The task is to find the pressure that brings the lattice parameter c of Al3NiW (I4mm) to 14.37 Å. A deviation of up to 0.01 Å is accepted. We use PBE in VASP. Only the settings 0, 2.5, 5, 7.5 and 10 GPa are available for runs.

At 0 GPa, the first run yields 14.43 Å. A value that is too high calls for a change of setting. Since pressure usually shortens the lattice parameters, the change went toward 2.5 GPa. This gave 14.40 Å.

The last two runs define a straight line. It meets the target near 5.0 GPa. The nearest setting we can use is 5 GPa, which gives 14.37 Å. The value falls within the tolerance. The search took three runs in all.